At which biaxial strain in the (001) plane does the maximum zone-centre phonon frequency without LO shift of ZnIn2Se4 (I-4) come to 221.21 cm⁻¹, within 0.70 cm⁻¹? Calculations with PET-OMAD-S in UPET answer this. Calculations can be carried out for -2, -1, 0, +1 and +2 % only, and at no other setting.

Starting at -1 %, the calculation gives 217.27 cm⁻¹. The value is too low, and the direction of change is not yet known. A second run at +1 % gives 209.61 cm⁻¹. Drawing a straight line through the last two points puts the target near -2.0 %. The run at -2 %, the closest available setting, gives 221.19 cm⁻¹. This is within tolerance of the target, and the search ends.